**Effect of strain along [100] under uniaxial stress on the volume per atom of YNb (Cm), with a target value in view**

Question: what strain along [100] under uniaxial stress gives YNb (Cm) a volume per atom of 24.495 Å³, within 0.005 Å³? The runs below use PBE as implemented in VASP. Available settings: -3, -2, -1 and 0 %. Calculations at other settings are not possible.

At 0 %, the result is 24.541 Å³. The value so far is too high. Since stretching a crystal usually gives it more volume, I moved to -1 %, which gives 24.496 Å³. This result lies within the tolerance of the target, and I stop after two runs.